Our search covers 10 crystals of three elements. The target is an effective electron mass of 0.125 mₑ with a tolerance of 0.007 mₑ. Each step is one calculation with LDA in CP2K.

For every candidate, the minimum direct gap is already known from earlier calculations. Here they are.

| candidate | structure | minimum direct gap (eV) |
|---|---|---|
| La2CdS4 | spinel | 0.730 |
| InSnBr3 | Pnma | 1.916 |
| Ga3AlN4 | Cm | 2.517 |
| Al2TlP3 | I-4m2 | 1.122 |
| YAlN2 | P-6m2 | 0.577 |
| MgCdO2 | P4/nmm | 1.520 |
| MgHgS2 | R3m | 0.572 |
| AsNO | I2_12_12_1 | 3.585 |
| Mg3Cd2O5 | Immm | 1.761 |
| CdSnO3 | C2/m | 0.484 |

Among crystals of three elements, a larger minimum direct gap has mostly gone with a larger effective electron mass in earlier results. This helps us decide which candidate to try.

1. The first candidate is Mg3Cd2O5, which gives 0.250 mₑ.
2. The value is above the target. We therefore choose Al2TlP3, which has a smaller minimum direct gap of 1.122 eV, and obtain 0.135 mₑ.
3. A straight line through the last two results puts the target at a minimum direct gap of about 1.066 eV. Of the crystals left, La2CdS4 comes nearest, with 0.730 eV. It gives 0.204 mₑ.
4. For La2CdS4 the value went the wrong way, although the rule of thumb said otherwise. The minimum direct gap alone does not decide the outcome, and we continue. We are above the target, so the next crystal should have a smaller minimum direct gap. CdSnO3 fits, with 0.484 eV, and gives 0.126 mₑ.

The result lies within the tolerance, so we have found the crystal we wanted after four runs.